**Minimum direct gap of LaScO3 (Pnma) against biaxial strain in the (001) plane, aiming for a target value**

This search looks for the biaxial strain in the (001) plane giving LaScO3 (Pnma) a minimum direct gap of 3.965 eV, with a tolerance of 0.003 eV. Each run is a PBEsol calculation in VASP 6.6.1. Worth bearing in mind that runs are limited to -2, -1, 0, +1 and +2 %.

A first calculation at 0 % comes out at 3.935 eV. As the value is too low and a single run gives no direction, the next run is at +2 %. It comes out at 3.974 eV. Since the results at 0 % and +2 % bracket the target, we try +1 %, which lies between them, and get 3.966 eV. That is within the tolerance of the target, so the search stops here after three runs. For the record, interpolation gives about +0.97 % as the setting for exactly 3.965 eV.

Table of runs below, listed in the order they were carried out.

| strain (%) | minimum direct gap (eV) |
|---|---|
| 0 | 3.935 |
| 2 | 3.974 |
| 1 | 3.966 |